# Setting the strain normal to the plane of CuAgAu2Sn2 (Immm) by adjusting the biaxial strain in the (010) plane

Which biaxial strain in the (010) plane brings the strain normal to the plane of CuAgAu2Sn2 (Immm) to 2.576 %, give or take 0.300 %? The calculations below, done with PBE in VASP 6.6.1, settle it. As for the grid, it covers -2, -1, +1 and +2 % and nothing in between, since no other settings could be run.

At −1 %, the first calculation comes out at 1.289 %. The value so far is too low. Since a crystal that is stretched in a plane usually gets thinner across it, the next setting to try is −2 %, which gave 2.656 %.

That matches 2.576 % within tolerance, so the search is done. By interpolation between the runs, the setting for exactly 2.576 % is near −1.94 %.